This section determines the biaxial strain in the (11-20) plane at which the volume per atom of Al2SbAs (R3m) reaches 27.53 Å³, within 0.08 Å³, using PBE calculations in GPAW 26.7.0. Calculations are available only at the settings -2, -1, 0, +1 and +2 %.

The first run, at +1 %, gives 27.13 Å³. Physical reasoning fixes the next step. The present value is too low, and stretching a crystal usually gives it more volume, so the search continues with +2 %, giving 27.53 Å³. The target of 27.53 Å³ is thereby met within the tolerance, and the search ends after two runs.